**Adjusting the lattice parameter c of SeC2S2N2 (Pnma) by pressure**

For SeC2S2N2 (Pnma), the task is to locate the pressure that gives a lattice parameter c of 4.14 Å, with a tolerance of 0.01 Å. The runs are done with r2SCAN+D3(BJ) in VASP. Runs exist for 0, 0.5, 1 and 1.5 GPa and for no other settings, so the question has to be answered on this grid.

The first run, at 0 GPa, gives 4.30 Å. As pressure usually shortens the lattice parameters, and the present value is too high, the search moves towards 0.5 GPa. With this setting we obtain 4.23 Å. A linear estimate based on the last two runs places the target at roughly 1.14 GPa. At 1 GPa, the closest setting we can use, the result is 4.18 Å. From a straight line through the two latest points, the target should lie near 1.40 GPa. The closest setting available, 1.5 GPa, yields 4.14 Å. The result therefore meets the target of 4.14 Å within the tolerance, and we end the search.